Goal: a minimum optical phonon frequency of 42 cm⁻¹, within 5 cm⁻¹, among 9 crystals of space group P31m. One candidate per run, calculated with PBE in VASP.

The following mean nearest-neighbour distances come from earlier calculations on the candidates.

| candidate | mean nearest-neighbour distance (Å) |
|---|---|
| Si5C | 2.1021 |
| Al5GaN6 | 1.9066 |
| Al5InSb6 | 2.7082 |
| Al5InN6 | 1.9195 |
| Al5InAs6 | 2.4930 |
| Al2Ga3InP3N3 | 2.0986 |
| MgZn5O6 | 1.9963 |
| In6SbAs2P3 | 2.6278 |
| Al5InP6 | 2.3946 |

Within crystals of space group P31m, candidates with a larger mean nearest-neighbour distance have mostly shown a lower minimum optical phonon frequency in earlier results, which directs the selection. The search starts with MgZn5O6, whose minimum optical phonon frequency comes out as 97 cm⁻¹. Since the value is too high, the next candidate is Al5InAs6, whose mean nearest-neighbour distance is larger (2.4930 Å). Result: 62 cm⁻¹. Next, with a larger mean nearest-neighbour distance: In6SbAs2P3 (2.6278 Å), giving 43 cm⁻¹. This crystal is the one sought, and the search ends.